Calculations with CHGNet 0.3.0, run in the chgnet package, are used here to find the biaxial strain in the (001) plane that brings the density of Hf4CN3 (C2/m) to 13.22 g/cm³ within 0.03 g/cm³. The search is confined to -3, -1.5, 0, +1.5 and +3 %, as these are the only settings at which runs can be made.

A first calculation is made at 0 %. It returns 13.39 g/cm³. It is well established that stretching a crystal usually lowers its density. Given that the current value is too high, +3 % is the natural next choice, and it yields 13.05 g/cm³.

A linear estimate puts the target at about +1.5 %. With +1.5 % as the closest available setting, the calculation returns 13.23 g/cm³. That meets the target within the tolerance, so no further runs are needed.